The aim here is to find the share of Zn replaced by Cd at which the volume per atom of MgZn3O4 (Amm2) equals 16.593 Å³ to within 0.200 Å³. The calculations use MACE-MPA-0 as implemented in MACE. Calculations are available only at 0, 33.3, 66.7 and 100 %.

The initial run is made at 33.3 % and gives 14.068 Å³. A value below the target after one run leaves the direction open, so the next run is placed at 0 %. The result is 12.926 Å³.

Reversing the direction of the last step, the next run at 66.7 % gives 15.265 Å³. The result approached the target but did not reach it. A further step to 100 % gives 16.482 Å³. This satisfies the tolerance around the target 16.593 Å³, and the search concludes after four runs.